At which biaxial strain in the (001) plane does the strain normal to the plane of BAs (zinc blende) come to −0.66 %, within 0.10 %? This question is answered here with PET-OMat-S calculations in UPET. Only the settings -2.4, -1.2, +1.2 and +2.4 % were available for the runs.

The first run, at −1.2 %, gives 0.51 %. It is known that a crystal that is stretched in a plane usually gets thinner across it. As the current value was too high, this pointed towards +1.2 %, and that run returned −0.66 %. This is close enough to the target of −0.66 %, so the search ended after two runs.